**Dependence of the strain normal to the plane of RuO2 (rutile) on biaxial strain in the (001) plane**

We sought the biaxial strain in the (001) plane at which the strain normal to the plane of RuO2 (rutile) reaches 1.597 % within 0.200 %, using GFN1-xTB calculations in tblite. Calculations are available only at the following settings: -2.4, -1.2, +1.2 and +2.4 %.

An initial calculation at +1.2 % yields -0.882 %.

Because a crystal that is stretched in a plane usually gets thinner across it, a value that is too low indicates on which side the target lies. The next run was therefore made at -1.2 % and yielded 0.852 %.

A linear estimate from the last two results places the target near -2.2 %. At the closest available setting, -2.4 %, we obtain 1.696 %.

This agrees with the target of 1.597 % within the tolerance, and the search ends after three runs.